The question is which of 9 point defects in crystals that contain tin has a maximum gap near the Fermi level of 0.29 eV, within 0.05 eV. The maximum gap near the Fermi level is calculated for one candidate at a time with r2SCAN in the unnamed code.

The table below lists the distance to the site's neighbours of each candidate, as known from earlier calculations.

```
candidate   crystal structure                      defect  mean distance to neighbours (Å)
Ba2SnO4                I4/mmm   P-doped, cell of 35 atoms                            2.403
Sn2PbSe2S                P3m1  Bi-doped, cell of 24 atoms                            2.949
ZnSnO3                    R-3  Se-doped, cell of 40 atoms                            2.485
Ge3Sn3N8                   Pm  Sb-doped, cell of 28 atoms                            2.023
ZnSnP2                  I-42d  Br-doped, cell of 32 atoms                            2.784
SnO2                 P4_2/mnm  Ta-doped, cell of 24 atoms                            2.014
CdCu2SnSe4              I-42m  Al-doped, cell of 32 atoms                            2.412
Cu2ZnSnSe4              I-42m  In-doped, cell of 40 atoms                            2.614
BeAg2SnS4                 I-4   V-doped, cell of 32 atoms                            2.238
```

Earlier results for point defects in crystals that contain tin suggest that a larger distance to the site's neighbours usually goes with a smaller maximum gap near the Fermi level, and we use that to guide the choice.

Starting with Ta-doped SnO2, the calculated maximum gap near the Fermi level is 2.04 eV. This is too high. Going to a larger distance to the site's neighbours leads to Br-doped ZnSnP2, at 2.784 Å, which gives 0.41 eV. Fitting a straight line to the last two results suggests a distance to the site's neighbours of about 2.841 Å. Among the remaining candidates, Bi-doped Sn2PbSe2S (2.949 Å) is nearest, and it gives 0.27 eV. This crystal matches the target within tolerance, which ends the search.